Among 10 crystals that contain aluminium, one with an elastic constant C13 of 145 GPa ± 5 GPa is sought. Each candidate is calculated in turn, using PET-MAD-S 1.6 in UPET. For each candidate, the formation energy is already available from earlier calculations. Values are listed below.

```
candidate            formation energy (eV/atom)
Al7As6P (R3)                              −0.63
ScAlIn4As2N4 (P3m1)                       −0.34
Al4Bi3As (P-4m2)                          −0.11
Al5InN6 (P4/mmm)                          −1.10
Ti3Nb3Al2C4 (P3m1)                        −0.83
Al6P5N (P31m)                             −0.78
Al3In3Sb5P (P3m1)                         −0.23
ScAl2GaN4 (P-42m)                         −1.38
ScAlIn4As6 (P3m1)                         −0.52
AlW2N (P6_3/mmc)                          −0.14
```

Guide for the choice: in earlier results on crystals that contain aluminium, those with a higher formation energy mostly had a lower elastic constant C13.

AlW2N is calculated first: 108 GPa. The value is too low. ScAlIn4As6, with a lower formation energy of −0.52 eV/atom, comes next and gives 38 GPa. Against the rule of thumb, ScAlIn4As6 lies further from the target. So formation energy does not decide alone. The search goes on. Because the last result was too low, ScAl2GaN4, with a lower formation energy of −1.38 eV/atom, was calculated next and gave 147 GPa. With a target of 145 GPa, this crystal meets the criterion, and no further crystals are needed.